For NbMoCN (R3m), the pressure is varied until the mean nearest-neighbour distance reaches 2.1429 Å within 0.0010 Å. Each run is a MACE-MPA-0 calculation in MACE. No values are stored for settings other than 0, 3, 6, 9 and 12 GPa.

Starting at 0 GPa gives a value of 2.1648 Å. The value so far is too high. Since pressure usually brings the atoms closer together, the next run uses 3 GPa, which gives 2.1587 Å.

By a linear estimate from the last two runs, the target lies at about 10.8 GPa. Running at 12 GPa, the nearest available setting, gives 2.1432 Å. Since this lies within the tolerance of the target, no further runs are needed.